The question is which of 9 crystals that contain cobalt reaches a mean nearest-neighbour distance of 2.5056 Å, to within 0.0080 Å. Each candidate is calculated in turn using optB88-vdW in SIESTA 5.4.2.

The mean atomic mass is already known for each candidate and is listed in the table below.

```
candidate,structure,mean atomic mass (u)
CoRu,R-3m,80.00
CoCuAgSn,Pmmm,87.26
NaCoCuS2,P3m1,41.92
V6CoNi,Pm-3,52.91
Co3NiSi3Ge,Pm,49.05
TiMnCo2,Heusler,55.17
GaCo,CsCl type,64.33
AlCo,CsCl type,42.96
CoCuAu,P3m1,106.48
```

The next candidate was chosen using a trend from earlier results for crystals that contain cobalt: a higher mean atomic mass mostly goes with a larger mean nearest-neighbour distance.

CoCuAu is calculated first, with a result of 2.5858 Å. The value lies above the target. The next candidate, CoRu, has a lower mean atomic mass of 80.00 u and gives 2.5801 Å. Because this is too high, we move to a lower mean atomic mass and calculate GaCo, whose mean atomic mass is 64.33 u. This gives 2.5041 Å. This is within the tolerance, and the search ended after three runs with this crystal.